Finding a crystal with a given maximum zone-centre phonon frequency without LO shift among crystals of space group P4mm

The question is which of 11 crystals of space group P4mm has a maximum zone-centre phonon frequency without LO shift of 406 cm⁻¹, within 20 cm⁻¹. It is answered by calculating the maximum zone-centre phonon frequency without LO shift of the candidates one by one, with LDA in VASP 6.6.1. Earlier calculations have provided the mean nearest-neighbour distance of all candidates. They are collected in the following table.

```
candidate	mean nearest-neighbour distance (Å)
NaTi2BiO6	1.9528
ZrSnPb2O6	2.1217
MgGeO3	1.8461
HfTiPb2O6	2.0315
NiPdSi2	2.3433
NiIrSi2	2.3401
MgHfO3	1.9977
HfCrW2N2	2.0934
Sr2ZrTiO6	2.0836
CoNiSiGe	2.3300
Ba2ZrTiO6	2.1575
```

For crystals of space group P4mm, the mean nearest-neighbour distance and the maximum zone-centre phonon frequency without LO shift have mostly moved in opposite directions in earlier results: a larger mean nearest-neighbour distance went with a lower maximum zone-centre phonon frequency without LO shift. The next candidate is chosen on this basis.

The search is started with HfTiPb2O6. Its maximum zone-centre phonon frequency without LO shift comes out as 787 cm⁻¹. A larger mean nearest-neighbour distance should bring the value down, so NiPdSi2 is chosen, with 2.3433 Å. Its result is 401 cm⁻¹. This crystal is therefore the one that was looked for, and the search is complete.